**Locating the biaxial strain in the (0001) plane that yields a desired density for AlGa2InO6 (R3)**

At which biaxial strain in the (0001) plane does the density of AlGa2InO6 (R3) reach 5.979 g/cm³, within 0.006 g/cm³? We answer this with MACE-MPA-0 calculations in MACE 0.3.16. Only the settings -0.5, 0, +0.5 and +1 % are admissible for the calculations.

The search begins at -0.5 %, with a result of 6.058 g/cm³. 0 % is chosen next because the value is too high and stretching a crystal usually lowers its density. This run gives 6.022 g/cm³. A straight line through the last two runs reaches the target at about +0.60 %. The nearest available setting, +0.5 %, gives 5.983 g/cm³. This lies within the tolerance, and the search ends after three runs.